A screen of crystals of four elements for a target maximum zone-centre phonon frequency without LO shift

The question is which of 9 crystals of four elements has a maximum zone-centre phonon frequency without LO shift of 441.66 cm⁻¹, within 10.00 cm⁻¹. The maximum zone-centre phonon frequency without LO shift is calculated for one candidate at a time with LDA in CP2K. The candidates and their known mean atomic masses are listed below.

```
candidate	structure	mean atomic mass (u)
SnPb2SeS2	I4/mmm	112.7
CsKCa2As2	Pmmm	67.0
SnSb2Te2Se2	R-3m	110.8
GePbAsP	R3m	96.4
Al2Sb2AsP3	P3m1	58.2
TiCu2HgTe4	I-42m	110.7
AlGaSbAs	I2_12_12_1	73.3
KTi2PC	P4mm	35.6
ScInGeTe4	R3m	106.1
```

For crystals of four elements, the mean atomic mass and the maximum zone-centre phonon frequency without LO shift tend to move in opposite directions. A higher mean atomic mass usually means a lower maximum zone-centre phonon frequency without LO shift. The search uses this pattern.

The calculation for SnPb2SeS2 comes first. Its maximum zone-centre phonon frequency without LO shift is 172.22 cm⁻¹. The result falls short. Next comes Al2Sb2AsP3, with a lower mean atomic mass of 58.2 u. The calculation gives 440.54 cm⁻¹. This crystal is the one that was looked for.